Selection of a crystal of prescribed bulk modulus from crystals that contain aluminium

Objective: one of 11 crystals that contain aluminium with a bulk modulus of 119 GPa, to within 5 GPa. Method: PBE in the unnamed plane-wave code, one candidate per run.

From earlier calculations, the candidates have the following formation energies:

```
candidate    structure  formation energy (eV/atom)
Ti2AlGa           Pmmm                      −0.441
Al6CuPt2        I4/mmm                      −0.658
Al5GaP6           P31m                      −0.598
Al2Co           I4/mmm                      −0.415
Al3GaIn2P6          Cm                      −0.453
AlAs          wurtzite                      −0.486
YScAlN3           C2/c                      −1.385
Al3GaB2N6           Cm                      −0.918
Al4GaAs4P          R3m                      −0.484
AlGa3SbAs2P         Cm                      −0.313
Al3InO6             R3                      −2.563
```

For crystals that contain aluminium, a lower bulk modulus is mostly found together with a higher formation energy, according to earlier results. Candidates are chosen accordingly.

1. The first calculation, for Al3GaB2N6, yields 223 GPa.
2. This is above the target, so the next candidate has a higher formation energy: AlGa3SbAs2P, with a formation energy of −0.313 eV/atom. It gives 60 GPa.
3. Assuming a straight line through the last two results, the target lies at a formation energy of about −0.532 eV/atom. AlAs (−0.486 eV/atom) is closest and yields 67 GPa.
4. The last value lies below the target. Moving to a lower formation energy, Al6CuPt2 (−0.658 eV/atom) is calculated, and 116 GPa is obtained.

This crystal meets the criterion. The search ends after four runs.